### Matching a target band gap within crystals that contain arsenic

This search covered 10 crystals that contain arsenic and sought a band gap of 1.2 eV, within 0.1 eV. Each candidate was calculated individually with r2SCAN using VASP. All calculations used structures previously relaxed with PBE.

Each candidate is listed below together with its known mean atomic mass.

| candidate | mean atomic mass (u) |
|---|---|
| FeBiAsS (P4/nmm) | 92.95 |
| PbSbAsO6 (P312) | 55.54 |
| BaCo2As2 (I4/mmm) | 81.01 |
| TaAsO5 (Pnma) | 47.98 |
| Mg2AsBr (R-3m) | 50.86 |
| InBAs2 (R3m) | 68.87 |
| Al2InAs2N (I-4m2) | 55.44 |
| Al3Sb2As (Imm2) | 66.56 |
| Mo2AsP (Pmn2_1) | 74.45 |
| Al4AsP3 (Amm2) | 34.47 |

Among crystals that contain arsenic, a higher mean atomic mass had mostly gone with a smaller band gap in earlier results, and this was used to select the next candidate. The search started with Al2InAs2N and obtained 0.0 eV. To raise the result, we selected Al4AsP3, whose mean atomic mass of 34.47 u was lower, and obtained 1.7 eV. Since the value exceeded the target, the next candidate was chosen with a higher mean atomic mass. The calculation for TaAsO5 (47.98 u) yielded 3.5 eV. The result for TaAsO5 moved away from the target, contrary to the rule of thumb, so the mean atomic mass did not determine the outcome alone. The search continued. As the result was too high, Mg2AsBr followed, with a higher mean atomic mass of 50.86 u. It gave 1.2 eV. This crystal was therefore identified as the one sought, and the search ended after four runs.